For Si3Ge2SnC2 (Cmm2), the pressure required to bring the density to 5.014 g/cm³, within 0.010 g/cm³, was established by a series of GFN1-xTB calculations with tblite. Only the settings 0, 2.5, 5 and 7.5 GPa could be sampled in the calculations.

The search was started at 0 GPa, where 4.741 g/cm³ was found. The value obtained so far was too low. Since pressure raises the density, the search moved to 2.5 GPa, which gave 4.837 g/cm³. The target is reached at about 7.1 GPa according to a straight line through the last two results. At 7.5 GPa, the closest available setting, 5.010 g/cm³ was found. The target of 5.014 g/cm³ is thus met within the tolerance, and the search was concluded after three runs.